## Setting the minimum direct gap of Al2In3As5 (Cm) through the choice of biaxial strain in the (001) plane

Target: a minimum direct gap of 0.98 eV for Al2In3As5 (Cm), give or take 0.01 eV. The setting to find is the biaxial strain in the (001) plane. Calculations are done with r2SCAN in GPAW. The available settings are -1.5, -0.75, 0, +0.75 and +1.5 %. There are no runs at any other setting.

At 0 %, the result is 0.93 eV. Too low, and one run alone gives no direction. At -1.5 % the result is 0.98 eV. That is within the tolerance, so the search stops here.